Using VASP with PBE, we search for the strain along [110] under uniaxial stress that brings the minimum direct gap of ZrHfO4 (P-4m2) to 4.307 eV within 0.020 eV. Calculations are available only at 0, +1.2, +2.4 and +3.6 %.

The first run, at +1.2 %, gives 4.252 eV. Too low, but the trend is not yet known. A second run at 0 % yields 4.337 eV. Between the adjacent settings 0 % and +1.2 %, the result crosses the target of 4.307 eV without either falling within tolerance. 0 % is closest, with 4.337 eV. Linear interpolation gives about +0.4 %.